The aim was to find the pressure at which the volume per atom of GaCo4AuS8 (F-43m) reached 15.98 Å³, within 0.05 Å³. This was determined by calculations with PBE in VASP 6.6.1. At no setting other than 0, 2, 4 and 8 GPa was a run possible.

The search began at 0 GPa, where the calculation gave 16.27 Å³.

The value so far was too high. Since pressure lowers the volume per atom, the next run used 2 GPa, which gave 15.98 Å³. The target of 15.98 Å³ was thereby met within the tolerance, and the search ended after two runs.